We sought the thickness of a film with (001) faces at which the mean nearest-neighbour distance of WMo (P2_1/m) reached 2.68 Å to within 0.01 Å, using PBE calculations in GPAW. Only the settings 5.2, 10.4, 15.6 and 20.7 Å were accessible to the calculations.

We started at 15.6 Å, which gave 2.66 Å. Too low, with no direction known from one run: the next run was at 10.4 Å and gave 2.62 Å. Reversing direction, we ran at 20.7 Å, with a result of 2.68 Å. The value was within the tolerance, which ended the search.